Calculations with PET-OMAD-S in UPET were used to find at which pressure the lattice parameter a of Fe2SeS (P-6m2) came to 3.317 Å, within 0.002 Å. The settings open to the runs were limited to 0, 2, 4 and 6 GPa.

The first calculation was done at 0 GPa and gave 3.358 Å. The value so far was too high. Since pressure usually shortens the lattice parameters, the next run used 4 GPa, which gave 3.330 Å. From the last two runs, a linear estimate placed the target near 5.9 GPa. The closest setting that could be used was 6 GPa, where the value was 3.317 Å. This met the target within the tolerance. In all, three runs were made.